### Finding the biaxial strain in the (0001) plane at which Sc2AlInN4 (R3m) reaches a target density

The goal is to find the biaxial strain in the (0001) plane that brings the density of Sc2AlInN4 (R3m) to 5.424 g/cm³, with a tolerance of 0.006 g/cm³. Each run is a PET-MAD-S 1.6 calculation in UPET. You can only run the calculation at the following settings: 0, +0.5, +1 and +1.5 %.

The calculation at +1.5 % comes out at 5.384 g/cm³. At this point the result is too low, and stretching a crystal usually lowers its density. The search therefore continues with +0.5 %, which yields 5.470 g/cm³. Drawing a straight line through the last two results, we expect the target at about +1.03 %. We run at the closest available setting, +1 %, and get 5.427 g/cm³. That is close enough to the target of 5.424 g/cm³, and we stop after three runs.

The table below lists all the runs described above, in the order in which they were made.

```
strain (%)  density (g/cm³)
1.5                   5.384
0.5                   5.470
1                     5.427
```